### Selection among crystals of four elements by transverse speed of sound

The aim is to identify, among 13 crystals of four elements, a crystal whose transverse speed of sound is 4.486 km/s within 0.100 km/s. Candidates are calculated sequentially with HISS, using the unnamed code. The mean nearest-neighbour distance of each candidate is known from earlier calculations and is listed below.

```
candidate            mean nearest-neighbour distance (Å)
Ti4NiPt3Ge4 (P-43m)                                 2.48
Ti4Ni3PtGe4 (P-43m)                                 2.44
Sr2NiCuSb2 (P-6m2)                                  2.83
SrCaGe2O6 (Pmma)                                    2.02
SiGeSn2O8 (I-4m2)                                   1.74
Ca2SiGeO6 (Fm-3m)                                   1.94
NiCuPd4Sn2 (Pmmm)                                   2.69
TiZn2GeO6 (R3)                                      1.88
MgAg2SiSe4 (I-42m)                                  2.41
AlB3As2P2 (Fmm2)                                    2.05
Ca6SiGeO2 (P4/mmm)                                  2.54
GdYSc2O6 (Pmn2_1)                                   2.11
Ti2SiGeO8 (I-4m2)                                   1.71
```

Earlier results show that for crystals of four elements the transverse speed of sound is mostly lower when the mean nearest-neighbour distance is larger. The choice of candidates follows this trend.

The first candidate is Ti4Ni3PtGe4, with a calculated transverse speed of sound of 3.429 km/s. This is below the target, so a crystal with a smaller mean nearest-neighbour distance is taken next: GdYSc2O6, with a mean nearest-neighbour distance of 2.11 Å. It gives 4.027 km/s. From the last two results, a linear estimate locates the target at a mean nearest-neighbour distance of about 1.86 Å. TiZn2GeO6, at 1.88 Å, is the closest candidate left and gives 4.376 km/s. A linear estimate from the last two results puts the target near a mean nearest-neighbour distance of 1.81 Å. The nearest remaining candidate is SiGeSn2O8 (1.74 Å), which yields 3.923 km/s. For SiGeSn2O8, the result departs from the target instead of approaching it. This indicates that the mean nearest-neighbour distance does not account for everything. The search continues nonetheless. As the result lies below the target, Ti2SiGeO8 is chosen next for its smaller mean nearest-neighbour distance of 1.71 Å. It yields 4.448 km/s. With this result the target of 4.486 km/s is met within the tolerance, and the search among the crystals ends here.